This search goes through 13 crystals of space group P31m that contain nitrogen to find one whose density is 5.4 g/cm³, within 0.2 g/cm³. Candidates are run one at a time with PBE in VASP.

To guide the choice, here is the mean atomic mass of every candidate, known before the search.

```
candidate      mean atomic mass (u)
TiAlN                          29.6
ZrAlN                          44.1
Al3Ga2BN6                      26.3
HfAlN                          73.2
Ga6AsN5                        46.9
Ga6PN5                         43.3
Y3ScAl6In2N12                  36.3
Al2GaB3P3N3                    24.3
TiWN                           81.9
Sc3GaIn2N6                     43.2
Zn3Si2GeN6                     34.1
ScAl2Ga3N6                     32.7
B6As5N                         37.8
```

Earlier results for crystals of space group P31m that contain nitrogen show that those with a higher mean atomic mass mostly have a higher density. This guides which candidate to try next.

Our first calculation, for Ga6AsN5, gives a density of 5.8 g/cm³. The result is above the target. We move to a crystal with a lower mean atomic mass, Ga6PN5 at 43.3 u, and obtain 5.5 g/cm³. Its result is within the tolerance, so the search stops here with this crystal as the answer.